Which of 14 crystals of space group P31m that contain nitrogen has a band gap of 1.778 eV, within 0.200 eV? We calculate the band gap one candidate at a time with LDA in CP2K 2026.2. Previous calculations provide the following values of volume per atom for the candidates:

| candidate | volume per atom (Å³) |
|---|---|
| Al2GaIn9N12 | 14.07 |
| Al6AsP2N3 | 14.88 |
| Al6As3P2N | 18.94 |
| Al2InB3N6 | 8.68 |
| Sc5AlN6 | 12.32 |
| AlGa5N6 | 11.04 |
| Al3Ga2InN6 | 11.30 |
| Al2Ga3InSb3N3 | 19.20 |
| Al6As3PN2 | 17.05 |
| Al5GaN6 | 10.33 |
| Al6As2PN3 | 15.19 |
| Al3GaIn2N6 | 11.97 |
| In6As5N | 25.04 |
| ScAl5N6 | 10.68 |

The choice of the next candidate follows a trend seen in earlier results for crystals of space group P31m that contain nitrogen: a larger volume per atom mostly accompanies a smaller band gap.

1. For Al2Ga3InSb3N3, the first candidate, the band gap comes out as 0.000 eV.
2. The result falls short of the target. We turn to Al2GaIn9N12, whose volume per atom is smaller at 14.07 Å³, and obtain 0.244 eV.
3. To raise the result, the search moves to a smaller volume per atom with Al5GaN6 (10.33 Å³), which gives 4.081 eV.
4. Drawing a straight line through the last two results suggests a volume per atom near 12.57 Å³. The nearest remaining candidate is Sc5AlN6 (12.32 Å³), giving 0.508 eV.
5. A linear estimate from the last two results places the target near a volume per atom of 11.61 Å³. The closest remaining candidate, Al3Ga2InN6 at 11.30 Å³, yields 2.287 eV.
6. The last two results, joined by a straight line, point to a volume per atom of roughly 11.59 Å³. Al3GaIn2N6, with 11.97 Å³, is nearest among those left and returns 1.650 eV.

After six runs, this crystal is identified as the one sought.